The question is which of 12 crystals of space group Pm-3m has a bulk modulus of 79.3 GPa, within 4.0 GPa. I calculated the bulk modulus with PET-OMAD-S in UPET, one candidate at a time.

For each candidate, the mean nearest-neighbour distance is already available from earlier calculations:

<table>
<tr><th>candidate</th><th>mean nearest-neighbour distance (Å)</th></tr>
<tr><td>Nb4C3N</td><td>2.22</td></tr>
<tr><td>K4HCl3</td><td>3.08</td></tr>
<tr><td>Sc3SnC</td><td>2.43</td></tr>
<tr><td>CsK3H4</td><td>2.91</td></tr>
<tr><td>Rb4ClF3</td><td>2.98</td></tr>
<tr><td>K4IF3</td><td>3.04</td></tr>
<tr><td>Ba3PbF8</td><td>2.61</td></tr>
<tr><td>K4BrF3</td><td>2.90</td></tr>
<tr><td>K4H3Br</td><td>3.04</td></tr>
<tr><td>Cs4ClF3</td><td>3.15</td></tr>
<tr><td>Sb</td><td>3.06</td></tr>
<tr><td>K4ClF3</td><td>2.83</td></tr>
</table>

Earlier results for crystals of space group Pm-3m show that a larger mean nearest-neighbour distance mostly goes with a lower bulk modulus, so that's a useful guide for picking the next candidate.

I started with K4ClF3, which gives 23.7 GPa.

That's too low, so next is a crystal with a smaller mean nearest-neighbour distance: Ba3PbF8, at 2.61 Å. It gives 58.7 GPa.

Drawing a straight line through the previous two points, the target should be near a mean nearest-neighbour distance of 2.48 Å. The nearest remaining candidate is Sc3SnC, at 2.43 Å, which gives 103.2 GPa.

After three runs, I have to report that the search came up empty. The results and the search rule both point to a mean nearest-neighbour distance somewhere between 2.43 Å and 2.61 Å, and there's no untried candidate in that interval. Ba3PbF8's value of 58.7 GPa was the nearest we got.